Calculations with PET-OMat-S in UPET are made one candidate at a time, to find which of 11 crystals of space group Pnnm has a mean nearest-neighbour distance of 2.012 Å, within 0.040 Å. Known values of mean atomic mass for all candidates are collected below.

```
candidate,mean atomic mass (u)
SiN,21
RuP2,54
Bi2SO2,96
CoTe2,105
RhTe2,119
CN,13
FeTe2,104
Mg2C3,17
Sr2LiGe3,67
CuIrGe2,100
CrB4,19
```

Previous results offer a hint for crystals of space group Pnnm: where the mean atomic mass is higher, the mean nearest-neighbour distance is mostly larger too.

1. First up is FeTe2, with a result of 2.553 Å.
2. Above the target, then. Next in line is RuP2, chosen for its lower mean atomic mass of 54 u, and it gives 2.288 Å.
3. Since the value is above the target, SiN follows, its mean atomic mass of 21 u being lower. It returns 1.752 Å.

After three runs, the search ends without a match. Judging by the results so far and the rule that steered the search, the crystal being sought should have a mean atomic mass between 21 u and 54 u, yet none of the untried candidates falls in that range. The nearest result came from SiN, at 1.752 Å.